**Screening crystals of space group P4mm for a prescribed density of states near the Fermi level**

Among 8 crystals of space group P4mm, one is to be found whose density of states near the Fermi level equals 0.77 states/eV per atom within a tolerance of 0.02 states/eV per atom. The candidates are calculated one after another, with LDA in SIESTA. The calculations were performed on structures previously relaxed with PBE. The mean atomic mass of each candidate is already known and is listed below.

```json
[
  {"candidate": "Fe2PdPt", "mean atomic mass (u)": 103.3},
  {"candidate": "FeCo3Ni3Pt", "mean atomic mass (u)": 75.5},
  {"candidate": "Zr2VMoN4", "mean atomic mass (u)": 48.2},
  {"candidate": "SrRu2PbO6", "mean atomic mass (u)": 59.3},
  {"candidate": "Mn2Fe3Ni4Pt", "mean atomic mass (u)": 70.7},
  {"candidate": "BaYFeCuO5", "mean atomic mass (u)": 47.3},
  {"candidate": "Fe2Co3Cu3", "mean atomic mass (u)": 59.9},
  {"candidate": "MnPdPt2", "mean atomic mass (u)": 137.9}
]
```

Among crystals of space group P4mm, a higher mean atomic mass has mostly been found to go with a higher density of states near the Fermi level. The choice of candidates is guided accordingly.

The first candidate is Zr2VMoN4, and its density of states near the Fermi level is found to be 0.68 states/eV per atom. The value lies below the target. A candidate with a higher mean atomic mass is therefore needed, and Fe2Co3Cu3, with 59.9 u, is calculated, giving 0.84 states/eV per atom. A straight line through the last two results puts the target at a mean atomic mass of about 54.8 u. Of the remaining candidates, SrRu2PbO6 comes nearest (59.3 u), and it gives 0.78 states/eV per atom. This result is within the tolerance of the target, so the search among the crystals is complete.